# Search among films with (100) faces that contain platinum for a wanted maximum atomic spin moment

Among 8 films with (100) faces that contain platinum, we looked for a crystal with a maximum atomic spin moment of 3.020 μB, within 0.090 μB. Each candidate was calculated separately with PBE in the unnamed plane-wave code.

Earlier calculations had given the density of states near the Fermi level for every candidate. The values were as follows.

| candidate | crystal structure | film | DOS within 0.2 eV of the Fermi level (states/eV per atom) |
|---|---|---|---|
| VCrPt4(100) | C2/m | 16.8 Å | 0.9 |
| Ni2PdPt(100) | – | 9 Å, Pd at the surface | 1.5 |
| Ni2PtRu(100) | – | 9 Å, Ru at the surface | 1.7 |
| Fe3Co2Pt(100) | P2/m | 19.0 Å | 0.7 |
| Fe2Co3Pt(100) | – | 8 Å, Pt at the surface | 1.0 |
| NiPt(100) | – | 9 Å, Pt at the surface | 1.6 |
| Ni2CuPt(100) | – | 9 Å, Cu at the surface | 1.3 |
| Ni3Pt(100) | C2/m | 8.5 Å | 1.7 |

For films with (100) faces that contain platinum, earlier results had shown that the density of states near the Fermi level and the maximum atomic spin moment mostly moved in opposite directions, with a higher density of states near the Fermi level giving a smaller maximum atomic spin moment. We relied on this when choosing. We started with Ni2CuPt(100), which gave 0.725 μB. With the result too low, we chose Fe3Co2Pt(100), whose density of states near the Fermi level of 0.7 states/eV per atom was lower. Its calculation gave 2.956 μB. That result matched 3.020 μB within the tolerance, so the search stopped after two runs.